The question is at which share of As replaced by P the Young's modulus of NbAs2 (C2/m) reaches 244 GPa, within 2 GPa. Calculations with PBEsol in VASP answer it. The permitted settings are 0, 25, 50, 75 and 100 %. Runs at other settings are not possible.

Starting at 75 % gives a value of 260 GPa.
The result is too high. A second point is needed to find the direction. At 25 % the value is 245 GPa.
The target is met at 25 %. The value there is 245 GPa. The search used two runs.